This search looks for the biaxial strain in the (0001) plane that brings the strain normal to the plane of In8P3N5 (P3m1) to −2.3 %. A deviation of up to 0.2 % is accepted. All runs use PBE in Quantum ESPRESSO. Runs were possible only at the settings -3, -1.5, +1.5 and +3 %.

Run one is at −1.5 %, with a result of 1.1 %.

The value obtained so far is too high. Since a crystal that is stretched in a plane usually gets thinner across it, the search moves to +3 %. This run gives −2.4 %.

The tolerance is met, and the search stops after two runs.